**Selecting from crystals that contain terbium by volume per atom**

Among 8 crystals that contain terbium, we look for one with a volume per atom of 18.88 Å³ within 0.30 Å³, calculating candidates one at a time with PBE in VASP 6.6.1.

The mean atomic mass of each candidate is already known:

```
candidate,structure,mean atomic mass (u)
Tb2NiAs2,P6_3/mmc,105
TbEr2Fe,Pnma,137
Tb2Al10Co,I4/mmm,50
TbCrSi3,Cmmm,59
TbNiSn,Pnma,112
La3TbV8As8,P4/mmm,79
TbCrB2,Imma,58
TbNi2B2,C2/c,60
```

Previous results for crystals that contain terbium link a higher mean atomic mass mostly to a larger volume per atom, and the choice is based on this.

TbCrSi3 comes first and gives 17.44 Å³.

A higher mean atomic mass should raise the result, so La3TbV8As8 (79 u) is calculated next, giving 18.91 Å³.

It is thus the crystal sought, identified after two runs.